# Setting the volume per atom of TiWO5 (I4mm) by pressure

The target is a volume per atom of 15.7 Å³ for TiWO5 (I4mm), within 0.1 Å³. I varied the pressure and calculated each setting with PET-OMAD-S in UPET 0.3.1. The settings available to me are 0, 4, 8, 12 and 16 GPa, and nothing in between.

Starting at 0 GPa, I got 17.4 Å³. Right now the value is too high. Since pressure lowers the volume per atom, I moved to 8 GPa. The value there is 16.3 Å³. From the last two runs, a linear estimate gives about 12.4 GPa. The closest available choice is 12 GPa. The result there is 15.7 Å³. At 12 GPa I get 15.7 Å³, which is within tolerance. That ends the search after three runs.